The aim is to identify which of 11 crystals that contain zinc has a band gap of 0.750 eV, to within 0.080 eV. The band gap is calculated with r2SCAN+SOC in the unnamed code, one candidate at a time. Earlier calculations provide the mean nearest-neighbour distance for every candidate. These values are collected below.

| candidate | structure | mean nearest-neighbour distance (Å) |
|---|---|---|
| Cu2ZnSnS4 | P-42m | 2.32 |
| ZnCdSeS | R3m | 2.41 |
| Zn3SeS2 | Imm2 | 2.35 |
| ZnCd2HgSe4 | Cm | 2.56 |
| ZrZn4As2P2 | P4/mmm | 2.47 |
| ZnCd2Se3 | P3m1 | 2.55 |
| LiZnAuSn | F-43m | 2.82 |
| Zn4SeS3 | P3m1 | 2.35 |
| HfZn2 | cubic Laves | 2.72 |
| HfZnCu2Se4 | I-4 | 2.44 |
| Zn3In3As2PTe3 | Cm | 2.50 |

Earlier results for crystals that contain zinc show that those with a larger mean nearest-neighbour distance mostly have a smaller band gap. This tendency guides the choice of candidates here. Starting with ZnCd2Se3, the calculated band gap is 0.999 eV. Since the result exceeds the target, the next candidate is chosen with a larger mean nearest-neighbour distance. This is HfZn2, with a mean nearest-neighbour distance of 2.72 Å, and its calculation yields 0.000 eV. A straight line through the last two results places the target at a mean nearest-neighbour distance of about 2.59 Å. Of the remaining candidates, ZnCd2HgSe4 comes nearest, with 2.56 Å, and it gives 0.575 eV. After three runs, the search ends without a match. The results so far, read together with the rule that guided the search, place the wanted crystal at a mean nearest-neighbour distance between 2.55 Å and 2.56 Å. However, none of the remaining candidates falls within this interval. The closest result was that of ZnCd2HgSe4, at 0.575 eV, against a target of 0.750 eV.